For Si5SnN8 (Pm), the maximum gap near the Fermi level depends on the share of N replaced by O. We look for the setting that gives 1.6 eV, within 0.2 eV, using mBJ in VASP 6.6.1. These results rest on structures relaxed with r2SCAN, which is another method than the one used here. The choice is restricted. Runs are possible at 0, 4.17, 6.25 and 12.5 %, and not at values in between.

The first run, at 6.25 %, gives 2.0 eV. Too high. Since one run gives no direction, the next run is at 0 %, and it yields 4.2 eV.

The last step went the wrong way. The next run is on the other side, at 12.5 %, and gives 0.9 eV. No setting gives a result within the tolerance. The target, 1.6 eV, lies between the results for the neighbours 6.25 % and 12.5 %. The closer of these is 6.25 %, at 2.0 eV. If we interpolate linearly, the target would be reached at about 8.5 %.